Target: a mean nearest-neighbour distance of 2.190 Å for ZrHfTa2NbC5 (Imm2), within 0.003 Å. Setting: biaxial strain in the (001) plane. Method: PBEsol in VASP. Calculations are available only at -3, -1.5, 0, +1.5 and +3 %.

At 0 %, the result is 2.235 Å. So far the value is too high. The next setting is -1.5 %, chosen because stretching a crystal usually moves its atoms apart. It gives 2.220 Å. Drawing a straight line through the last two results points to about -4.5 %. At the nearest setting, -3 %, the result is 2.189 Å. The result lies within the tolerance. The search ends after three runs.